This section finds the strain along [111] under uniaxial stress at which SrIr2 (cubic Laves) has a mean nearest-neighbour distance of 2.8777 Å, within 0.0030 Å. The runs use PBE in VASP. The calculations cover only the settings -3.6, -2.4, -1.2 and 0 %.

Starting at -3.6 %, the value is 2.8372 Å. The next run uses -1.2 % and gives 2.8773 Å. This choice follows from the last result, which was too low, and from the fact that stretching a crystal usually moves its atoms apart. This is within the tolerance. The search ends here.